We're looking through 12 crystals that contain gallium for a mean nearest-neighbour distance of 2.4115 Å, with a tolerance of 0.0200 Å. The mean nearest-neighbour distance of each candidate is calculated with GFN1-xTB in tblite as we go. The table gives the mean atomic mass for all the candidates, known beforehand.

| candidate | mean atomic mass (u) |
|---|---|
| Ga6In2BiAs6P (Imm2) | 83.59 |
| AlGaInAsP2 (Cm) | 58.07 |
| AlGa2In3As3P3 (P31m) | 69.05 |
| Al2Ga2As3P (R3m) | 56.14 |
| Ga2InAs3 (C222_1) | 79.84 |
| GaB4P2N3 (R3m) | 21.69 |
| AlGa7As6N2 (R3) | 62.04 |
| Ga4In4As3P5 (Amm2) | 69.86 |
| Ga2In3SbN6 (P3m1) | 57.48 |
| Al2Ga2SbAs2P (Fmm2) | 62.00 |
| Ga7InAs3P5 (Cm) | 61.41 |
| Ga2InBN4 (P3m1) | 40.14 |

Earlier results for crystals that contain gallium show that those with a higher mean atomic mass mostly have a larger mean nearest-neighbour distance, so we use that to choose.

Our first calculation is for Ga7InAs3P5, which comes to 2.4423 Å. The value is too high. A crystal with a lower mean atomic mass is taken next, Ga2In3SbN6 (57.48 u), and gives 2.1038 Å. This undershoots. The search turns to AlGaInAsP2, whose mean atomic mass is higher at 58.07 u. The result is 2.4203 Å. So the search is over, since this crystal is the one being looked for.